Which of 12 crystals that contain chlorine reaches a band gap of 3.911 eV, within 0.200 eV? To answer this, the band gap is computed with G0W0@LDA in ABINIT for one candidate at a time. Before these calculations, the crystal structures had been relaxed with a different method, r2SCAN.

The table below gives the mean atomic mass of each candidate, which is available before the search begins.

| candidate | structure | mean atomic mass (u) |
|---|---|---|
| LiCl | rock salt | 21 |
| CsGeCl3 | cubic perovskite | 62 |
| SrCl2 | Pnnm | 53 |
| NaCdCl3 | cubic perovskite | 48 |
| TlCl | rock salt | 120 |
| CsGeCl3 | R3m | 62 |
| CsGeBr2Cl | Cm | 80 |
| SrCl2 | rutile | 53 |
| NaCl | rock salt | 29 |
| InCl | rock salt | 75 |
| CsPbBr2Cl | P4/mmm | 107 |
| CaCl2 | rutile | 37 |

For crystals that contain chlorine, a higher mean atomic mass has mostly been found together with a smaller band gap in earlier results. The search uses this to decide which candidate to calculate next.

The first calculation, for CaCl2, yields 8.136 eV. Since the result lies above the target, a crystal with a higher mean atomic mass is taken next: CsGeBr2Cl, at 80 u, which gives 2.588 eV. Drawing a straight line through the two most recent results places the target near a mean atomic mass of 70 u. The nearest remaining crystal is InCl, at 75 u, which yields 2.599 eV. With the last result too low, CsGeCl3 (cubic perovskite) is chosen next for its lower mean atomic mass of 62 u. Its calculation gives 1.868 eV. Here the rule of thumb fails: CsGeCl3 (cubic perovskite) moves the result away from the target, showing that the mean atomic mass alone does not determine it. The workflow continues with another candidate. Since the result lies below the target, a crystal with a lower mean atomic mass is taken next: NaCdCl3, at 48 u, which gives 3.942 eV. This crystal satisfies the target within the tolerance, which ends the search after five runs.